Question: at which biaxial strain in the (001) plane does the strain normal to the plane of ZrHf3O8 (P-4m2) reach −0.995 %, within 0.100 %? Calculations with PET-OMAD-S in UPET are used to answer it. Runs are available only at -2.4, -1.2, +1.2 and +2.4 %.

Run 1 was made at −2.4 % and gave 1.176 %. The value so far is too high. Since a crystal that is stretched in a plane usually gets thinner across it, the next run moves to +1.2 %, which gives −0.466 %. A straight line through the last two runs reaches the target at about +2.4 %. The nearest available setting is +2.4 %, which gives −0.942 %. This lies within tolerance of the target of −0.995 %, and the search ends after three runs.